**The electron affinity of films with (11-20) faces and the search for a target value**

Among 12 films with (11-20) faces, the one with an electron affinity of 3.44 eV, within 0.07 eV, is sought. The electron affinity is calculated for one candidate at a time, with HSE06@PBE in GPAW. For the structures, an earlier relaxation with PBE was used. Earlier work provides band gap for each candidate, as listed in the following table.

```
candidate             crystal structure                     film  band gap (eV)
Al2Ga2BiSb2As(11-20)                  –   9 Å, As at the surface          1.145
Cs3HBr2(11-20)                    P-6m2                    7.3 Å          3.101
Zn2SeS(11-20)                      P3m1                    5.9 Å          3.453
BP(11-20)                      wurtzite                   14.4 Å          1.524
MgSiO3(11-20)                       R3c                    9.8 Å          5.248
MgCd2Te3(11-20)                    P3m1                    4.7 Å          2.884
Mg2SeS(11-20)                      P3m1                    8.3 Å          3.997
LiAlS2(11-20)                       R3m                    9.5 Å          3.189
Sr2SO(11-20)                       R-3m                    5.9 Å          2.527
Si3Ge(11-20)                        R3m          5.9 Å, H-capped          2.150
Al2CS(11-20)                        R3m                   10.4 Å          1.789
Al5In2N7(11-20)                       –  11 Å, In at the surface          2.198
```

It has been found for films with (11-20) faces that, where the band gap is larger, the electron affinity is mostly smaller. This guides the search.

First, Mg2SeS(11-20) is calculated. The result is 3.05 eV. This is too low. So a crystal with a smaller band gap is taken next: Zn2SeS(11-20), with 3.453 eV. It gives 3.34 eV. The target is placed at a band gap of about 3.265 eV by a straight line. The nearest candidate left is LiAlS2(11-20), with 3.189 eV. It gives 3.48 eV. This crystal is accordingly the one looked for, and no further crystals are examined.